Selecting one of the crystals that contain iron by its density of states near the Fermi level

Among 12 crystals that contain iron, we look for a density of states near the Fermi level of 0.50 states/eV per atom. A deviation of up to 0.04 states/eV per atom is accepted. Candidates are calculated one by one with PBE, using SIESTA. These calculations start from structures relaxed with PBEsol.

Known in advance: the mean atomic mass of each candidate. Here it is:

| candidate | mean atomic mass (u) |
|---|---|
| MnFeCo3Ni3 (P4mm) | 58 |
| FeNiSbI (P3m1) | 91 |
| FeNiPt2 (P4/mmm) | 126 |
| Fe3Pd (Fm-3m) | 68 |
| FeCo (CsCl type) | 57 |
| MnFeCo (Fmm2) | 57 |
| FeOsBi2I2 (P2/m) | 153 |
| Sr2FeSO6 (Fm-3m) | 36 |
| Fe3NiB4 (Imm2) | 34 |
| LaFe2SbO6 (R32) | 47 |
| FeCoPt2 (Heusler) | 126 |
| La2TiFeO6 (R-3) | 48 |

For crystals that contain iron, a higher mean atomic mass mostly means a higher density of states near the Fermi level. We use this to choose the next candidate. For FeNiSbI, the first candidate, the density of states near the Fermi level is 1.05 states/eV per atom. Since the result is too high, we choose a crystal with a lower mean atomic mass. This is Sr2FeSO6, at 36 u. Its result is 0.43 states/eV per atom. From a straight line through the two most recent points, a mean atomic mass of about 42 u is expected to meet the target. Among those left, LaFe2SbO6 (47 u) is nearest, and its result is 0.52 states/eV per atom. The result is within the tolerance of the target. We have found the crystal.